We look for the biaxial strain in its plane at which WMoSe4 (single layer) has an effective electron mass of 0.66 mₑ. A difference of 0.01 mₑ is allowed. The runs use PW91 in Quantum ESPRESSO 7.5. Before these calculations, all structures had been relaxed with PBE. The choice is limited to -2, 0, +1 and +2 %. A run at a setting in between is not possible.

We start at 0 %. The result is 0.46 mₑ. The result is too low, and one run cannot tell us which way to move. At +1 % we get 0.42 mₑ. The direction was wrong. We turn around and try -2 %. It gives 0.66 mₑ. That is within the tolerance, so the search stops here.

Each run is shown below, in the order in which it was made.

| strain (%) | electron mass (mₑ) |
|---|---|
| 0 | 0.46 |
| 1 | 0.42 |
| -2 | 0.66 |